Finding a target band gap among crystals of three elements

Here is how I searched the 11 crystals of three elements for one with a band gap of 2.479 eV, to within 0.200 eV. Each band gap was calculated separately with PBE0 in VASP. The geometries come from an earlier relaxation with PBE, not from these calculations. Below is a table of the candidates with their mean atomic mass, known in advance.

\begin{tabular}{lr}
\hline
candidate & mean atomic mass (u) \\
\hline
TaSbO5 (I4mm) & 55 \\
K5Sr2As3 (I4/mmm) & 60 \\
GeSnO4 (P2\_1) & 43 \\
ZnSnAs2 (P3m1) & 83 \\
K2SnCl6 (P4/mnc) & 46 \\
RbAlF4 (P4/mbm) & 31 \\
Ga3SbAs2 (P3m1) & 80 \\
Pb6Se5S (Cm) & 139 \\
Zn2TeS (P-4m2) & 73 \\
ZrTiO4 (P-4m2) & 34 \\
Zn5CdS6 (P31m) & 53 \\
\hline
\end{tabular}

Among crystals of three elements, a higher mean atomic mass has mostly gone with a smaller band gap in earlier results, which helped decide which candidate to try.

I started with RbAlF4, whose band gap came out at 9.904 eV.

Since the result was above the target, I moved to Pb6Se5S, with a higher mean atomic mass of 139 u, and got 2.368 eV.

That matches 2.479 eV, so this crystal is the one the search was after.